In-plane stress of NbGe2 (I4/mmm) as a function of biaxial strain in the (001) plane

Calculations with HISS in the unnamed plane-wave code are used to determine the biaxial strain in the (001) plane at which NbGe2 (I4/mmm) has an in-plane stress of -2.903 GPa, within 0.600 GPa. Calculations are available only at -1.5, -0.75, +0.75 and +1.5 %, so the question can be answered only for these settings.

The search begins at -1.5 %, where the result is -5.874 GPa. Given that more stretching needs more tensile stress, and that the present value is too low, the setting +0.75 % follows. Its result is 2.922 GPa. Drawing a straight line through the two most recent results puts the target near -0.74 %. The closest setting that can be used, -0.75 %, yields -2.912 GPa. This lies within the tolerance, and the search ends.

In order of execution, the runs are summarized in the table below.

```
strain (%)	in-plane stress (GPa)
-1.5	-5.874
0.75	2.922
-0.75	-2.912
```